## Setting the in-plane stress of AlRu (CsCl type) by varying the biaxial strain in the (110) plane

Calculations with r2SCAN in the unnamed plane-wave code are used to find the biaxial strain in the (110) plane at which AlRu (CsCl type) has an in-plane stress of 2.7 GPa, to within 0.6 GPa. Calculations are available for -1.5, -0.75, +0.75 and +1.5 % only.

Starting at -0.75 %, a value of -3.3 GPa is obtained. The result is too low, and more stretching needs more tensile stress. The next setting is therefore +1.5 %, for which 6.0 GPa is obtained. A linear estimate from the last two runs places the target at about +0.70 %, so the nearest available setting, +0.75 %, is used. It gives 3.1 GPa. The target is thus met within the tolerance after three runs.